We calculate the density of ZrHfTi2N4 (Pmmm) with MACE-MPA-0 in MACE at several values of the biaxial strain in the (010) plane, and stop when it reaches 8.033 g/cm³ within 0.020 g/cm³. At present the workflow accepts just the settings -0.8, 0, +0.8 and +1.6 %.

At +1.6 %, the first calculation yields 7.809 g/cm³.

The result so far is too low. Since stretching a crystal usually lowers its density, the search moves to 0 %, which gives 7.992 g/cm³.

The change goes the right way but does not reach the target yet. A run further on, at −0.8 %, gives 8.084 g/cm³.

No setting meets the tolerance. The neighbouring settings −0.8 % and 0 % bracket 8.033 g/cm³, and 0 % comes closest with 7.992 g/cm³. Interpolating linearly between them puts the target at about −0.36 %.

For reference, the table below gives each run described so far, in the order of execution.

```json
[
  {"strain (%)": 1.6, "density (g/cm³)": 7.809},
  {"strain (%)": 0, "density (g/cm³)": 7.992},
  {"strain (%)": -0.8, "density (g/cm³)": 8.084}
]
```